Which of 14 crystals of space group P3m1 has a mean nearest-neighbour distance of 1.929 Å, within 0.020 Å? We calculated the mean nearest-neighbour distance with LDA in VASP, one candidate at a time. The mean atomic mass of each candidate is already known and is listed below.

| candidate | mean atomic mass (u) |
|---|---|
| ZnCd3S4 | 66.36 |
| AlB3SbN3 | 27.90 |
| Hg2SeS | 128.05 |
| Zr2Nb4C3N3 | 52.68 |
| TaWMoP3 | 92.28 |
| TaNbWP3 | 91.77 |
| Cu11Ag3Ir2 | 87.94 |
| Ga4In4Se7S | 82.69 |
| CuHgO2 | 74.03 |
| TaNbP2 | 83.95 |
| AlB3As3N | 37.27 |
| AlGaIn6N8 | 56.11 |
| Zn2PCl | 49.30 |
| AlIn3As4 | 83.89 |

Earlier results for crystals of space group P3m1 show that those with a higher mean atomic mass mostly have a larger mean nearest-neighbour distance. This trend was used to guide the choice among the candidates.

The calculation for ZnCd3S4, taken first, gives 2.423 Å. Since the result is too high, AlB3SbN3, whose mean atomic mass is lower at 27.90 u, was calculated next, giving 1.751 Å. Linear estimation from the two most recent results points to a mean atomic mass of about 38.09 u. Among the remaining crystals, AlB3As3N, with 37.27 u, is closest and gave 1.939 Å. As this value matches the target within the tolerance, the search ends with this crystal, after three runs in total.